Among 9 crystals of four elements, we look for a Debye temperature of 169.9 K, within 20.0 K. The Debye temperature of each candidate is calculated in turn, with PBEsol in the unnamed code. The table below lists the mean atomic mass of each candidate, which is already known.

| candidate | mean atomic mass (u) |
|---|---|
| Mg2SiGeSe6 (R3) | 62.3 |
| ZnAg2SnS4 (Pmn2_1) | 66.0 |
| Rb4CdAsP (R3m) | 80.0 |
| ZrTaCN (P3m1) | 74.5 |
| MgCd4Te3Se2 (R3m) | 101.5 |
| Hf2V2CN3 (C2/m) | 64.1 |
| Ba3BPO3 (P6_3/mmc) | 62.7 |
| CdHg2SeS2 (Cmc2_1) | 109.4 |
| Mn2FeP6C6 (P-31m) | 28.2 |

We can use what is known about crystals of four elements. In earlier results, those with a higher mean atomic mass mostly had a lower Debye temperature, and we choose the next candidate accordingly.

We start with ZnAg2SnS4. Its Debye temperature is 233.4 K. Since we are above the target, we move to a higher mean atomic mass. The candidate is ZrTaCN (74.5 u), and it gives 579.8 K. With ZrTaCN, the result moved away from the target although the mean atomic mass pointed the other way. We take this into account and go on. Since we are above the target, we move to a higher mean atomic mass. The candidate is CdHg2SeS2 (109.4 u), and it gives 167.8 K. This crystal meets the target of 169.9 K within the tolerance, so it is the one we were looking for. The search took three runs.